# Finding the biaxial strain in the (001) plane that gives TaGa3 (I4/mmm) a chosen density

The biaxial strain in the (001) plane is varied for TaGa3 (I4/mmm). The aim is a density of 10.37 g/cm³, with a tolerance of 0.02 g/cm³. UPET computes each run with PET-OMAD-S. The search is limited to the settings -1, 0, +1 and +2 %.

A run at 0 % comes first. It returns 10.52 g/cm³.

The value so far is too high. We know that stretching a crystal usually lowers its density. The next setting is therefore +1 %. It gives 10.36 g/cm³.

The result is close enough to 10.37 g/cm³. No further run is needed.

For exactly 10.37 g/cm³, interpolation gives a setting of about +0.94 %.